This search finds the strain along [110] under uniaxial stress that gives BaSnF4 (P4/nmm) a band gap of 3.339 eV, within 0.009 eV. Each run is a PBE+D3(BJ) calculation in VASP 6.6.1. Only the settings 0, +1, +2 and +3 % can be computed.

Run one, at 0 %: 3.515 eV. The opening run, at an extreme setting, gave too high a value. That leaves settings on a single side. Next is +1 %, with a result of 3.462 eV.

The linear estimate from the last two runs is about +3.3 %. The closest setting available is +3 %, which gives 3.336 eV. This matches the target within the tolerance. The search ends here, after three runs.